Which of 13 crystals that contain sulfur has a minimum direct gap of 4.18 eV, within 0.10 eV, is determined with LDA in CP2K 2026.2, the minimum direct gap being calculated for one candidate at a time. All calculations were performed on structures relaxed with r2SCAN.

The table below gives the mean atomic mass, which is known beforehand for each candidate.

```
candidate     structure  mean atomic mass (u)
Zn6Te5S           P-4m2                 88.53
CaMg2ZnCd2S6         Cm                 47.60
KCSN               Pbcm                 24.29
CuSbS2             Pnma                 62.36
MgS              P6_3mc                 28.18
CdSbS2Br           C2/m                 75.64
Ga4CdAs4S           R3m                 72.30
CdBiS2Br           C2/m                 93.08
Zn2CdS3          Cmc2_1                 56.56
Zn6TeSe3S2           Pm                 68.41
Mg6TeSe3S2           Pm                 47.87
LaSO               Cmce                 62.32
Cd2SeS             P3m1                 83.96
```

For crystals that contain sulfur, a higher mean atomic mass has mostly been found together with a smaller minimum direct gap. The next candidate is chosen on this basis. As the first candidate, CdSbS2Br is calculated, and its minimum direct gap comes out as 1.36 eV. As the value is too low, KCSN is calculated next, its mean atomic mass being lower at 24.29 u. The result is 4.14 eV. The target is met by this crystal, so no further candidates are examined.